### Adjusting biaxial strain in the (110) plane to reach a set volume per atom for K2HgO2 (I4/mmm)

The biaxial strain in the (110) plane is sought at which K2HgO2 (I4/mmm) has a volume per atom of 21.44 Å³ (tolerance 0.05 Å³). Runs are done with PBE in SIESTA 5.4.2. Runs can only be made at the following settings: -3, -2, -1 and 0 %.

The initial calculation is made at -3 % and returns 20.81 Å³. The result so far is too low, and stretching a crystal usually gives it more volume. On that basis the search continues with -1 %, which returns 21.42 Å³. That meets the target of 21.44 Å³ within the set tolerance, so no further runs are needed.